### Matching a chosen density within a set of crystals that contain rhodium

We calculate the density of 10 crystals that contain rhodium with LDA in Quantum ESPRESSO, one candidate at a time, until one comes within 0.200 g/cm³ of 14.499 g/cm³. The following table gives the mean atomic mass of each candidate, known before the search starts.

| candidate | mean atomic mass (u) |
|---|---|
| TaCuRh3W (R3m) | 122.84 |
| Sc4Ag3Rh (Im-3m) | 75.79 |
| RhRu2 (C2/c) | 101.68 |
| CoRhRu2 (P2/m) | 91.00 |
| Al2Rh (P4/mmm) | 52.29 |
| CaRh2Ge2 (I4/mmm) | 78.23 |
| TiRh (P4/mmm) | 75.39 |
| SrRh2 (cubic Laves) | 97.81 |
| MgRh (CsCl type) | 63.61 |
| LiIn2Rh (Heusler) | 84.87 |

Earlier results for crystals that contain rhodium show that those with a higher mean atomic mass mostly have a higher density. This guides which candidate to try next. Our first calculation is for SrRh2, with a result of 9.057 g/cm³. The result is below the target. Next is TaCuRh3W, whose mean atomic mass is higher at 122.84 u, and it comes out at 14.525 g/cm³. This crystal meets the target within the tolerance. The search took two runs in total.